The question addressed here is which of 13 crystals that contain indium has a Debye temperature of 639 K, within 10 K. The Debye temperature is calculated with PET-OMAD-S in UPET, one candidate at a time.

The following table gives the mean atomic mass of every candidate, which is known in advance.

```
candidate,structure,mean atomic mass (u)
Al2InAsP2,Cm,51
Al2In3SbN4,Cm,58
Ba2VInO6,P4/mmm,54
Al2InP2N,P3m1,41
ZnInBiTe,R3m,129
Sc3GaInN5,Imm2,39
InC,rock salt,63
AlGa2In3Sb6,C2,103
Sc3InN,Pm-3m,53
Ga3InP4,I-42m,56
AlIn5Sb4As2,Pm,103
GaIn3AsN3,Amm2,66
InP,rock salt,73
```

Among crystals that contain indium, a higher mean atomic mass has mostly gone with a lower Debye temperature in earlier results, and the search makes use of this. The first crystal calculated is AlIn5Sb4As2, with the result 212 K. With the value too low, Sc3GaInN5 is chosen next for its lower mean atomic mass of 39 u. Its result is 643 K. This crystal is the one looked for, and no further candidates need to be examined.